The aim is to identify which of 10 crystals of space group P-4m2 that contain phosphorus has an estimated Vickers hardness of 4.23 GPa within 0.10 GPa. Candidates are calculated one after another with SevenNet-0 in SevenNet 0.13.0. Values of bulk modulus from earlier calculations are given for each candidate in the following table.

| candidate | bulk modulus (GPa) |
|---|---|
| In2SbP | 41.4 |
| B2AsP | 145.1 |
| GaInP2 | 65.6 |
| Al2Ga4Sb3P3 | 57.3 |
| Al2AsP | 82.7 |
| In2AsP | 50.2 |
| Ga2AsP | 68.1 |
| Ga2SbP | 53.7 |
| Al2SbP | 68.1 |
| Al2Ga4As3P3 | 72.5 |

Candidates are selected using a trend found in earlier results for crystals of space group P-4m2 that contain phosphorus: those with a higher bulk modulus mostly have a higher estimated Vickers hardness. The calculation of B2AsP is carried out first and gives 8.99 GPa. A lower bulk modulus is sought in the next candidate because the last result lies above the target. This leads to Al2Ga4As3P3, with 72.5 GPa, which gives 4.80 GPa. From the last two results, a linear estimate points to a bulk modulus of roughly 62.6 GPa. Among those left, GaInP2 is closest with 65.6 GPa. It returns 4.24 GPa. The target is thereby met within the tolerance, and this crystal is taken as the one looked for.